Sought is the biaxial strain in the (001) plane at which SnO2 (rutile) has a strain normal to the plane of -1.676 %, within 0.200 %. Calculations with PET-OMat-S in UPET are used. Runs are restricted to -3, -1.5, +1.5 and +3 %, and no other settings can be used.

A first run is made at -3 %, giving 2.307 %.

It is known that a crystal that is stretched in a plane usually gets thinner across it. With the current value too high, -1.5 % was therefore chosen next, and 1.102 % was obtained.

A straight line through the last two runs reaches the target at about +2.0 %. The nearest available setting is +1.5 %, which gives -0.948 %.

The linear estimate based on the last two runs is +2.6 %. Taking the nearest available setting, +3 %, yields -1.763 %.

This result lies within the tolerance of the target value, so no further runs were made.